Search among 11 crystals of space group I4/mmm for one with a maximum zone-centre phonon frequency without LO shift of 360.5 cm⁻¹, with a tolerance of 10.0 cm⁻¹. The maximum zone-centre phonon frequency without LO shift of each candidate is calculated in turn, with MACE-MPA-0 in MACE. From earlier runs, the volume per atom of each candidate is as follows.

```
candidate   volume per atom (Å³)
InNiSn                      20.1
SrMnPbBi                    30.1
Zr2HfN3                     12.1
ScGa4Mo2                    16.4
YSc2GaN4                    11.9
PdPt3                       15.5
Co3Ni2Si10                  13.1
YRh2Si2                     16.6
ZnPb2S3                     26.3
V7Ru                        13.5
YIn2BN4                     12.6
```

For crystals of space group I4/mmm, past results show a larger volume per atom usually together with a lower maximum zone-centre phonon frequency without LO shift. Candidates are picked accordingly.

1. A first calculation on V7Ru returns 279.1 cm⁻¹.
2. The result lies below the target, so the search moves to a smaller volume per atom. Zr2HfN3, at 12.1 Å³, gives 452.9 cm⁻¹.
3. The two most recent results, joined by a straight line, point to a volume per atom of roughly 12.8 Å³. YIn2BN4, with 12.6 Å³, is the nearest remaining candidate, and its calculation gave 1028.4 cm⁻¹.
4. Moving on, since the result for YIn2BN4 went away from the target and does not fit the tendency. The volume per atom does not settle everything. With the value too high, Co3Ni2Si10 comes next for its larger volume per atom of 13.1 Å³, and it gives 364.4 cm⁻¹.

This is the crystal we were looking for, so the search stops here.